Screening crystals that contain sulfur for a target maximum zone-centre phonon frequency without LO shift

Which of 9 crystals that contain sulfur reaches a maximum zone-centre phonon frequency without LO shift of 409.00 cm⁻¹, within 10.00 cm⁻¹? Candidates are calculated one after another with HSE06 in the unnamed plane-wave code. The candidates and their mean nearest-neighbour distances, from earlier calculations:

| candidate | structure | mean nearest-neighbour distance (Å) |
|---|---|---|
| Cu2SiS3 | Cmc2_1 | 2.17 |
| Zn2InCuS4 | I-42m | 2.36 |
| LiAgB2S4 | I-4 | 2.08 |
| CdPbS2 | P4/mmm | 2.86 |
| CdCuAgSiS4 | I-4 | 2.27 |
| Sr2MgS3 | P-3m1 | 2.84 |
| AlWS4 | Cmmm | 2.34 |
| In2CuAgS4 | I-4 | 2.41 |
| ZnCu2SiSe2S2 | C2 | 2.25 |

Among crystals that contain sulfur, a larger mean nearest-neighbour distance has mostly gone with a lower maximum zone-centre phonon frequency without LO shift in earlier results. The search uses this to choose candidates.

Cu2SiS3 is calculated first and gives 572.78 cm⁻¹.

The value is too high. In2CuAgS4, whose mean nearest-neighbour distance is larger at 2.41 Å, gives 326.94 cm⁻¹.

The last two results, joined by a straight line, point to a mean nearest-neighbour distance of about 2.33 Å. Next is AlWS4 (2.34 Å): 448.77 cm⁻¹.

A straight-line estimate gives a mean nearest-neighbour distance of about 2.36 Å. Of the remaining candidates, Zn2InCuS4 at 2.36 Å is nearest. Result: 335.40 cm⁻¹.

The results and the guiding rule place the required mean nearest-neighbour distance between 2.34 Å and 2.36 Å, for a target of 409.00 cm⁻¹. No remaining candidate has a mean nearest-neighbour distance in that range, so the search ends here. The nearest value obtained was 448.77 cm⁻¹, for AlWS4.